The task is to find the pressure at which the lattice parameter a of WMoN2 (P3m1) reaches 2.830 Å, within 0.001 Å. We answer this with PBEsol calculations in VASP. The available settings are 0, 2, 4 and 6 GPa. Nothing in between can be computed.

The first setting is 0 GPa, which gives 2.835 Å. We know that pressure usually shortens the lattice parameters. With the current value too high, that points towards 4 GPa, and the run there gives 2.825 Å.

From the last two runs, a linear estimate puts the target at roughly 2.0 GPa. We run at 2 GPa, as close as we can get, and obtain 2.830 Å. This is within the tolerance of the target, so the search stops here.